For ZrTi3O8 (C222), the task is to tune the strain along [001] under uniaxial stress until the band gap is 2.03 eV, within 0.01 eV. Each setting is calculated with LDA in CP2K 2026.2. The crystal structures were relaxed beforehand with PBEsol, a different method from the one used for these values. Only the settings -3, -1.5, 0, +1.5 and +3 % are available for runs.

The search begins at 0 %, with a result of 2.13 eV. This is too high. A single run says nothing about which way the value moves, so we tried -1.5 % as well and got 2.17 eV. The last two runs define a straight line that crosses the target at about +3.8 %. At +3 %, the closest setting we can use, the result is 2.03 eV. This result is inside the tolerance, so the search is complete.